### A target maximum instantaneous d-shell moment among crystals of two elements

This exercise looks for a maximum instantaneous d-shell moment of 2.950 μB, within 0.090 μB, among 9 crystals of two elements. Candidates are run one after the other with PBEsol+DMFT in w2dynamics. These calculations start from structures relaxed with r2SCAN+rVV10. DMFT describes the paramagnet at 600 K. Previous calculations provide the maximum lasting d-shell moment of each candidate. The table lists them.

| candidate | structure | max. lasting moment of a d shell (μB) |
|---|---|---|
| TiTe2 | P6_3mc | 0.1 |
| NiSe2 | Pbca | 0.2 |
| NiSe2 | P6_3/mmc | 0.1 |
| VS2 | P6_3/mmc | 0.5 |
| CoCl2 | R-3m | 2.9 |
| CoCl2 | fluorite | 2.9 |
| NiO2 | fluorite | 0.6 |
| MnS2 | R-3m | 3.1 |
| VTe2 | Pa-3 | 3.1 |

For crystals of two elements, earlier results link a larger maximum lasting d-shell moment to a larger maximum instantaneous d-shell moment in most cases. The choice of candidates follows this rule. Starting with MnS2, we get 3.384 μB. The result exceeds the target. We pick a crystal with a smaller maximum lasting d-shell moment, CoCl2 (R-3m) at 2.9 μB, and obtain 2.898 μB. This crystal is the one that was looked for, and the search ends.